This search looks for the biaxial strain in the (110) plane at which the mean nearest-neighbour distance of Y3InC (Pm-3m) comes to 2.659 Å, within 0.003 Å. Each run uses PBEsol in CP2K. Only the values -2.4, -1.2, 0, +1.2 and +2.4 % can be sampled in the calculations.

The starting point is 0 %. It gives 2.644 Å. The last value was too low. It is known that stretching a crystal usually moves its atoms apart. This points to +1.2 % as the next setting. The run gave 2.650 Å.

A linear estimate from the last two runs puts the target near +3.0 %. The closest setting is +2.4 %. It gives 2.657 Å. The value is within the tolerance. No further runs are needed. The search took three runs.